How the phonon-limited electron mobility at 300 K of SnO2 (rutile) responds to biaxial strain in the (100) plane

The aim is to find the biaxial strain in the (100) plane at which the phonon-limited electron mobility at 300 K of SnO2 (rutile) reaches 395 cm²/(V s), within 3 cm²/(V s). Calculations with r2SCAN in VASP answer this. Mobilities combine HSE06 bands (VASP) with GGA electron–phonon couplings (Quantum ESPRESSO). Runs were possible only at the settings -1, 0, +1 and +2 %.

At 0 %, the calculation yields 382 cm²/(V s).

The target is higher than this. A second point at -1 % is taken to find the direction. It returns 355 cm²/(V s).

The direction of the last step was wrong. A run at +1 %, on the other side, yields 393 cm²/(V s).

The result falls within the tolerance. In total, the search took three runs.